Using LAMMPS with Tersoff, we search for the biaxial strain in the (0001) plane at which the volume per atom of SiGe9 (R3m) equals 23.25 Å³ to within 0.07 Å³. The settings open to us are limited to -1.2, 0, +1.2 and +2.4 %, so only these can be considered.

We begin at 0 %, which gives 22.35 Å³. The result is too low. Physics helps with the next choice here: stretching a crystal usually gives it more volume. Following this, we move to +2.4 %, which gives 23.23 Å³. This value is close enough to the target, so the search is finished.